Which of these 10 films that contain zinc has an ionisation energy of 5.78 eV, within 0.08 eV? The ionisation energy is calculated for one candidate at a time with PBEsol in VASP 6.6.1.

Earlier calculations give the mean nearest-neighbour distance for each candidate:

\begin{tabular}{lrrr}
\hline
candidate & crystal structure & film & mean nearest-neighbour distance (Å) \\
\hline
Zn4CdSe5(11-20) & R3m & 6.1 Å & 2.419 \\
ZnSiSbAs(11-20) & – & 8 Å, As at the surface & 2.398 \\
ZnCdSe2(010) & Cm & 8.3 Å & 2.452 \\
ZnS(11-20) & wurtzite & 11.3 Å & 2.279 \\
ZnBi(001) & Pbca & 8.3 Å & 2.618 \\
Zn4CdSe4S(100) & Imm2 & 8.0 Å & 2.373 \\
Zn3CdHgS5(11-20) & R3m & 7.8 Å & 2.329 \\
SrZnAsF(100) & P4/nmm & 6.1 Å & 2.412 \\
Zn4CdS5(11-20) & R3m & 7.7 Å & 2.289 \\
Na3Li2Zn5Sb5(100) & – & 11 Å, Li at the surface & 2.781 \\
\hline
\end{tabular}

Earlier results for films that contain zinc show that those with a larger mean nearest-neighbour distance mostly have a lower ionisation energy. We use this to choose the next candidate. The search opens with SrZnAsF(100), whose ionisation energy is 3.52 eV. That is below the target. A crystal with a smaller mean nearest-neighbour distance should help, so ZnS(11-20) (2.279 Å) is next, giving 6.12 eV. By a linear estimate, the target needs a mean nearest-neighbour distance of about 2.296 Å. Among the remaining crystals, Zn4CdS5(11-20) is closest at 2.289 Å. Its result is 6.04 eV. That is above the target. A crystal with a larger mean nearest-neighbour distance should help, so Zn3CdHgS5(11-20) (2.329 Å) is next, giving 5.98 eV. That is too high, so next is a crystal with a larger mean nearest-neighbour distance. This is Zn4CdSe4S(100), at 2.373 Å, and it gives 5.78 eV. This is the one. No further candidates are needed.